Which pressure gives AlRh (CsCl type) the elastic constant C11 I wanted

I searched for the pressure at which the elastic constant C11 of AlRh (CsCl type) comes to 318.65 GPa, with a tolerance of 2.00 GPa, running PET-OMAD-S in UPET. My runs are limited to 0, 1.5, 3 and 6 GPa, with nothing in between.

First I tried 0 GPa. That gives 299.35 GPa. A run at one limit of the range gave a value that is too low. The search can only move inward from there. Next comes 1.5 GPa, with a result of 309.03 GPa. From a linear estimate on the last two runs, the target should be at about 3.0 GPa. I went with 3 GPa, the nearest option, and it gives 318.80 GPa. That meets the target within the tolerance, after three runs.